This search looks for the pressure at which the band gap of CdTe (zinc blende) hits 0.840 eV to within 0.020 eV, using PBEsol as implemented in Quantum ESPRESSO. The setup allows runs at 0, 1.5, 3 and 6 GPa and at nothing in between.

Starting point: 0 GPa, which gives 0.644 eV. The first run sat at one end of the available range and came out too low, so only settings on one side remain. The next run uses 1.5 GPa and gives 0.742 eV. A straight line through the last two runs reaches the target at about 3.0 GPa. The nearest setting we can use is 3 GPa, and it gives 0.829 eV. That meets the target of 0.840 eV within the tolerance, so no further runs are needed.